A search over the strain along [010] under uniaxial stress for a chosen volume per atom of TiWO4 (Cmmm)

Using PBEsol in VASP 6.6.1, we seek the strain along [010] under uniaxial stress for which the volume per atom of TiWO4 (Cmmm) comes to 10.828 Å³, allowing a tolerance of 0.010 Å³. Runs were possible at 0, +1, +2 and +3 % and at no other settings, which limits the question to these points.

The search opens with a run at 0 %, which gives 10.765 Å³. The value so far was too low. Because stretching a crystal usually gives it more volume, the next run used +2 %, which gave 10.905 Å³. Following a linear estimate of about +0.9 % from the last two runs, we take the closest available setting, +1 %, which gives 10.833 Å³. After three runs, the setting +1 % gives 10.833 Å³, which meets the target of 10.828 Å³.